The task is to identify which of 9 crystals that contain gallium has a formation energy of -1.998 eV/atom, within 0.100 eV/atom. The formation energy is calculated for one candidate at a time with r2SCAN in the unnamed code.

For each candidate, the mean nearest-neighbour distance is already known from previous calculations and is listed below.

| candidate | mean nearest-neighbour distance (Å) |
|---|---|
| Al4GaAs4P (R3m) | 2.430 |
| AlGa2InSb4 (R3m) | 2.679 |
| Al2GaAg3O6 (C2/m) | 1.973 |
| AlGa2AsN2 (Imm2) | 2.006 |
| GaMoO4 (Cmmm) | 1.932 |
| LaYGa2O6 (R32) | 2.038 |
| ScAl2GaO6 (P2_1/c) | 1.835 |
| YGa2 (P6/mmm) | 2.665 |
| Sc3GaN4 (I4/mmm) | 2.198 |

The selection relies on a trend seen in earlier results for crystals that contain gallium: those with a larger mean nearest-neighbour distance mostly have a higher formation energy.

The first candidate is Al4GaAs4P, whose formation energy comes out as -0.615 eV/atom. The result lies above the target, so Al2GaAg3O6 is taken next because of its smaller mean nearest-neighbour distance of 1.973 Å. It gives -1.926 eV/atom. This is the crystal that was sought, and the search ends.